### Which pressure brings Pd (fcc) to the desired Fermi velocity

For Pd (fcc), the aim was to find the pressure at which the Fermi velocity reaches 3.03 ×10⁵ m/s, to within 0.01 ×10⁵ m/s. The calculations were made with WC in Elk 10.4.9. The structures were not relaxed in these calculations but had been relaxed with PBEsol before. Runs are possible only at the following settings: 0, 2, 4, 6 and 8 GPa.

The calculation at 0 GPa, the first of the series, gave 2.96 ×10⁵ m/s. 4 GPa was tried next, because the first run, made at the end of the range of settings, gave a value that was too low and left candidates on one side only. It gave 3.03 ×10⁵ m/s. As this is within the tolerance, no further runs were needed. The search took two runs in total.